The question here is at which biaxial strain in the (001) plane the volume per atom of Al4AsP3 (Cm) reaches 21.74 Å³, within 0.04 Å³. We answer it with GFN1-xTB calculations in tblite. The calculations are restricted to the following settings: 0, +1.2, +2.4 and +3.6 %.

A first calculation at 0 % gives a value of 21.43 Å³. Because stretching a crystal usually gives it more volume, a result that is too low tells us which side of the range to try next. We therefore choose +1.2 % and obtain 21.72 Å³. This is within the tolerance, and the search ends with two runs in total.